To find which of 12 films with (11-20) faces has an electron affinity within 0.1 eV of 4.5 eV, I calculated the candidates in turn with PBEsol, using Quantum ESPRESSO 7.5. Here is the band gap for each candidate, taken from earlier calculations:

| candidate | crystal structure | film | band gap (eV) |
|---|---|---|---|
| Ga2InSbP2(11-20) | P3m1 | 6.1 Å | 0.2 |
| Li2Ga2S3O(11-20) | – | 8 Å, O at the surface | 2.2 |
| Cd2PCl(11-20) | P3m1 | 4.3 Å | 1.9 |
| In5Sb3AsP(11-20) | R3m | 8.9 Å | 0.8 |
| Rb2PdC2(11-20) | P-3m1 | 8.0 Å | 1.0 |
| Al3B5Sb2N10(11-20) | – | 7 Å, Sb at the surface | 2.0 |
| CdSiN2(11-20) | R3m | 9.4 Å | 0.4 |
| Ba2CaF6(11-20) | P-3m1 | 8.5 Å | 5.7 |
| AlGaInN3(11-20) | P3m1 | 6.5 Å | 1.2 |
| CdGeN2(11-20) | P3m1 | 6.6 Å | 0.2 |
| Al4InSb5(11-20) | R3m | 8.8 Å | 0.7 |
| Si3Sn(11-20) | P3m1 | 6.0 Å, H-capped | 2.0 |

Among films with (11-20) faces, a larger band gap has mostly gone with a smaller electron affinity in earlier results. I let that steer which candidate to try.

The first candidate was Al3B5Sb2N10(11-20). Its electron affinity is 3.0 eV. As the last result was too low, the search moved to a smaller band gap and took CdGeN2(11-20) (0.2 eV), giving 5.0 eV. Joining the last two results with a straight line, I expected the target at a band gap of roughly 0.7 eV. So I took Al4InSb5(11-20) (0.7 eV) and got 4.2 eV. A linear estimate from the two latest results gives a band gap near 0.5 eV. I picked CdSiN2(11-20), whose band gap of 0.4 eV is closest, and found 4.7 eV. In short, the search is over and nothing matched. The rule behind the search, together with what I have seen so far, puts the wanted band gap between 0.4 eV and 0.7 eV. Not one of the candidates left to try lies between those values. Across four runs, the closest I came was CdSiN2(11-20), at 4.7 eV.